Finding the share of In replaced by Al that sets the volume per atom of ScIn3O6 (R3)

For ScIn3O6 (R3), the share of In replaced by Al is changed until the volume per atom is 10.337 Å³, within 0.200 Å³. All runs are done with SevenNet-l3i5 in SevenNet. Only the values 0, 33.3, 66.7 and 100 % can be sampled in the calculations.

At 33.3 %, the first run gives 11.680 Å³. Too high so far. To find the direction, a second run is made at 0 %, giving 12.937 Å³.

A straight line through the last two runs reaches the target at about 69 %. The nearest available setting is 66.7 %, which gives 10.307 Å³. This result lies close enough to the target of 10.337 Å³. The search stops after three runs.